Which of 10 crystals of space group C2/m that contain nickel has a density of states near the Fermi level of 1.23 states/eV per atom, to within 0.05 states/eV per atom? We calculate the density of states near the Fermi level for one candidate at a time, using PBE in FLEUR.

We begin with the mean atomic mass, already known for each candidate and collected in the table.

| candidate | mean atomic mass (u) |
|---|---|
| CoNi2Pt | 92.85 |
| Al3Ni2Cu2 | 46.49 |
| FeNi3 | 57.98 |
| Ni3Pd2 | 77.78 |
| Ni3Pt | 92.79 |
| FeCo2Ni | 58.10 |
| V2NiS4 | 41.26 |
| Co2NiS4 | 43.54 |
| Al5NiCu4 | 44.78 |
| NiCu5 | 62.74 |

Among crystals of space group C2/m that contain nickel, earlier results show that a higher mean atomic mass mostly goes with a higher density of states near the Fermi level. This trend helps us decide which candidate to try next.

The search opens with NiCu5, whose density of states near the Fermi level is 0.41 states/eV per atom.

That falls short, so we pick a candidate with a higher mean atomic mass, namely CoNi2Pt (92.85 u), which yields 1.27 states/eV per atom.

The result meets the condition, so this is the crystal sought, found after two runs.